Problem: from 11 crystals that contain magnesium, find a crystal with a minimum direct gap of 5.13 eV (tolerance 0.20 eV). The minimum direct gap is computed with GLLB-SC in GPAW for one candidate at a time. The crystal structures were relaxed beforehand with r2SCAN.

The mean atomic mass of each candidate is already known and listed below.

| candidate | mean atomic mass (u) |
|---|---|
| Mg3P2 (Pn-3m) | 27.0 |
| MgCdHg2Te4 (Pmm2) | 131.0 |
| Mg3Zn3TeS5 (P3m1) | 46.4 |
| CaMg2CdSe4 (Cm) | 64.6 |
| MgCdSe2 (P3m1) | 73.7 |
| KMgF3 (cubic perovskite) | 24.1 |
| Mg2TiGeO6 (R3) | 26.5 |
| MgTiSe3 (R-3) | 61.8 |
| MgZn5S6 (Pmm2) | 45.3 |
| Mg2Pb2Te3Se (Fmm2) | 115.6 |
| MgSe (wurtzite) | 51.6 |

For crystals that contain magnesium, earlier results suggest that a higher mean atomic mass usually comes with a smaller minimum direct gap, so the choice follows that trend.

1. The calculation for MgCdSe2, the first candidate, gives a minimum direct gap of 2.65 eV.
2. A candidate with a lower mean atomic mass should bring the value up. The next one is MgSe, whose mean atomic mass is 51.6 u, and it gives 5.02 eV.

With a result this close to 5.13 eV, this crystal is the one looked for, and the search is complete.